The elastic constant C13 as a selection criterion for crystals with the wurtzite structure

Out of 16 crystals with the wurtzite structure we seek one whose elastic constant C13 is 58.82 GPa to within 3.00 GPa, computing the elastic constant C13 for one candidate at a time with SevenNet-0 in SevenNet. The table below summarises the formation energy for each candidate, taken from earlier calculations.

| candidate | formation energy (eV/atom) |
|---|---|
| ZnSe | −0.72 |
| GeSn | 0.04 |
| BeTe | −0.39 |
| WN | −0.22 |
| ZnS | −0.81 |
| BeO | −2.77 |
| BeS | −1.07 |
| SiGe | 0.00 |
| AlN | −1.45 |
| InN | 0.04 |
| CdO | −1.03 |
| MgO | −2.65 |
| ZnTe | −0.49 |
| AlSb | −0.19 |
| ZnO | −1.47 |
| AlP | −0.65 |

A guide for the search comes from earlier results for crystals with the wurtzite structure. Within this group, a higher formation energy mostly goes with a lower elastic constant C13. Starting with AlSb, the calculated elastic constant C13 is 36.03 GPa. The value is too low, so the search turns to a lower formation energy: AlP, at −0.65 eV/atom, gives 57.01 GPa. The deviation is within the tolerance. The crystal sought has therefore been found after two runs.